TaNbCo6 (P-6m2): control of the transverse strain by variation of the strain along [11-20] under uniaxial stress

Runs at different values of the strain along [11-20] under uniaxial stress were performed with PBE in VASP 6.6.1 in order to bring the transverse strain of TaNbCo6 (P-6m2) to 0.422 %, within 0.040 %. Only the settings -1.5, -0.75, +0.75 and +1.5 % could be sampled in the runs.

A first run at +0.75 % gives −0.204 %.
It is known that a crystal that is stretched in one direction usually shrinks across it. With the value so far too low, −0.75 % was therefore calculated next, giving 0.205 %.
The last two runs define a straight line that meets the target near −1.55 %. The closest setting that can be used is −1.5 %, which gives 0.413 %.
The result therefore agrees with the target of 0.422 % within the tolerance, so no further runs were made. In total, three runs were required.